**The volume per atom of Ti4CN3 (C2/m) as a function of strain along [100] under uniaxial stress**

The aim is the strain along [100] under uniaxial stress that brings the volume per atom of Ti4CN3 (C2/m) to 9.347 Å³ within 0.005 Å³. The calculations use GFN1-xTB in tblite. Calculations are available only at -0.8, 0, +0.8 and +1.6 %.

We begin at 0 %, which gives 9.377 Å³.
The value so far is too high. Since stretching a crystal usually gives it more volume, the next run used −0.8 %, which gave 9.346 Å³.
The result meets the target of 9.347 Å³ within the tolerance, ending the search after two runs.